Calculations with PBEsol in VASP 6.6.1 are made for one candidate at a time to find which of 12 crystals of four elements has a formation energy of −3.25 eV/atom to within 0.10 eV/atom. Earlier calculations give the following values of mean nearest-neighbour distance for the candidates.

\begin{tabular}{lrr}
\hline
candidate & structure & mean nearest-neighbour distance (Å) \\
\hline
Sr3HfTa2O9 & Cmmm & 2.18 \\
FeCu2SnS4 & I-42m & 2.28 \\
PdIr3Si3Ge & Pm & 2.42 \\
ScPb2PS6 & Fm-3m & 2.46 \\
Al2GaSb2P & Imm2 & 2.47 \\
ZrHfAl4O10 & Amm2 & 1.88 \\
SrSbNO2 & I4/mcm & 2.14 \\
LuYIn2O6 & Imm2 & 2.13 \\
Mg4ZrGeO8 & C2/m & 1.96 \\
LaScTa2O8 & Cm & 1.98 \\
Zn3Cd3TeS5 & P3m1 & 2.42 \\
CdPb3Te3Se & Pmmm & 3.06 \\
\hline
\end{tabular}

Among crystals of four elements, a larger mean nearest-neighbour distance has mostly gone with a higher formation energy in earlier results, and the search uses this to choose the next candidate. ScPb2PS6 is calculated first and gives −0.46 eV/atom. Above target. The next candidate, ZrHfAl4O10, has a smaller mean nearest-neighbour distance of 1.88 Å and returns −3.23 eV/atom. This crystal meets the target, and no further candidates need to be checked.